The volume per atom of Ba2HfTiO6 (P4/mmm) should come to 13.92 Å³, within 0.01 Å³. I searched for the strain along [001] under uniaxial stress that does this, using PBE in VASP. The calculations can only be done at -0.5, 0, +0.5 and +1 %, so those are the values to pick from.

I started at 0 %. That gave 13.97 Å³. We are too high at this point. It is known that stretching a crystal usually gives it more volume. That points to -0.5 %, which gives 13.93 Å³. This lies within the tolerance of the target. The search took two runs.